Finding the right pressure for a chosen change in volume per atom in CdO (rock salt)

The goal is a change in volume per atom of -4.701 % for CdO (rock salt), give or take 0.200 %. The question is what pressure gets there. We use PBEsol calculations in the unnamed plane-wave code to find out. Runs were possible at a fixed set of settings only. These were 2, 4, 6 and 8 GPa.

We start at 2 GPa. The result is -1.328 %. The search began at an extreme setting. The result came out too high. Only settings on one side can bring it down, so 6 GPa is next. The new value is -3.699 %.

A linear estimate from the last two results points to about 7.7 GPa. We run the closest setting, 8 GPa, and get -4.787 %. This is close enough to the target of -4.701 %. The search stops after three runs.